Setting the volume per atom of CsPbBr3 (cubic perovskite) through the share of Br replaced by I

This section finds the share of Br replaced by I that gives CsPbBr3 (cubic perovskite) a volume per atom of 52.629 Å³. The tolerance is 0.500 Å³. PBE calculations in the unnamed code are used. Only the settings 0, 16.7, 66.7, 83.3 and 100 % can be used.

At 0 %, the first run gives 43.244 Å³. The search started at an end of the range. That result is too low. The remaining settings all lie on one side. We run 66.7 % next and obtain 49.217 Å³. We go further in the same direction, to 100 %. The result is 52.323 Å³. This lies within the tolerance. The search stops here, after three runs.